At which biaxial strain in the (001) plane does the density of Sc4InN5 (C2/m) reach 5.191 g/cm³, within 0.010 g/cm³? Calculations with SevenNet-l3i5 in SevenNet 0.13.0 answer the question. Calculations are available only at -1, 0, +1 and +2 %.

Starting at 0 %, the result is 5.123 g/cm³. So far the value is too low. It is known that stretching a crystal usually lowers its density, and this points to -1 % as the next setting. The calculation there gives 5.191 g/cm³. That is close enough to the target of 5.191 g/cm³, and the search stops here.